I look for a minimum direct gap of 3.87 eV, within 0.10 eV, among 11 crystals that contain zinc. The calculations are done with r2SCAN in VASP 6.6.1, one crystal at a time. These values rest on structures that had already been relaxed, using PBEsol rather than the present method. What I have to start with is the mean atomic mass of each candidate, listed below.

| candidate | mean atomic mass (u) |
|---|---|
| YZnGaO4 (R3m) | 41.1 |
| ZnSiO3 (C2/m) | 28.3 |
| MgZnSn2O6 (Cm) | 42.3 |
| Zn2In2CdO6 (R3m) | 51.7 |
| Zn3Cd2SeS4 (R3m) | 62.8 |
| Cs6ZnSnTe6 (Cm) | 124.8 |
| ZnAl2S4 (spinel) | 35.4 |
| La2ZrZnO6 (R-3) | 53.0 |
| Zn2Pb2TeSe3 (Pm) | 113.7 |
| HfZn2SiO6 (R3) | 43.3 |
| Zn4PbS5 (R3m) | 62.9 |

I rely on a pattern seen earlier for crystals that contain zinc: those with a higher mean atomic mass mostly show a smaller minimum direct gap.

For HfZn2SiO6, the first candidate, I find 4.39 eV.

That is too high, so I turn to a crystal with a higher mean atomic mass: La2ZrZnO6, at 53.0 u. It gives 4.32 eV.

A linear estimate from the last two runs gives a mean atomic mass of about 115.4 u. The closest candidate still available is Zn2Pb2TeSe3, at 113.7 u, and it comes out at 1.40 eV.

From a linear estimate based on the last two results, the target should lie near a mean atomic mass of 62.4 u. The closest remaining candidate is Zn3Cd2SeS4 (62.8 u). It gives 1.81 eV.

I was aiming for 3.87 eV. By the guiding rule and what I have computed, the mean atomic mass of the crystal I am after should lie between 53.0 u and 62.8 u. None of the remaining candidates sits in that interval, so I end the search. The closest was La2ZrZnO6, at 4.32 eV.